## Matching a target density of states near the Fermi level in Fe4Co3Pt (P4/mmm) through the share of Co replaced by Mn

To find the share of Co replaced by Mn at which the density of states near the Fermi level of Fe4Co3Pt (P4/mmm) comes to 1.248 states/eV per atom (within 0.020 states/eV per atom), I ran optB88-vdW calculations in VASP. For the structures themselves, a prior relaxation with PBE was used. The available runs are at 0, 33.3, 66.7 and 100 %, and computing at any other setting was not possible.

First try: 100 %, which gives 1.392 states/eV per atom. With the first run at the end of the range already too high, the search could only move one way. Running 33.3 % gave 1.067 states/eV per atom.

Based on a straight line through the previous two runs, about 70 % should do it. Running at 66.7 %, the nearest option, gives 1.240 states/eV per atom. Close enough: the result is within tolerance, and three runs were needed in total.